Calculations with PBEsol, run in Quantum ESPRESSO, are used to find the biaxial strain in the (001) plane at which AlGa2N3 (I-4m2) has a volume per atom of 11.12 Å³ to within 0.01 Å³. Runs can be performed only at -1, -0.5, 0, +0.5 and +1 %.

The search starts at 0 %, which gives 11.08 Å³.

+0.5 % is chosen next because the value is too low and stretching a crystal usually gives it more volume. It gives 11.12 Å³.

The result is close enough to the target, and no further runs are needed.